## Finding the pressure that gives CaO (rock salt) the wanted minimum direct gap

At what pressure does the minimum direct gap of CaO (rock salt) come to 3.687 eV (within 0.008 eV)? To find out, we ran LDA calculations in VASP 6.6.1. Only a fixed set of settings is available for runs, namely 0, 4, 8, 12 and 16 GPa.

The first run, at 0 GPa, gives 3.798 eV. With the first run at one end of the range and its value too high, the remaining choices all lie on one side. Running 4 GPa gives 3.762 eV. A straight line through the last two runs reaches the target at about 12.3 GPa. The nearest available setting is 12 GPa, which gives 3.684 eV. This falls inside the tolerance, so the search is finished.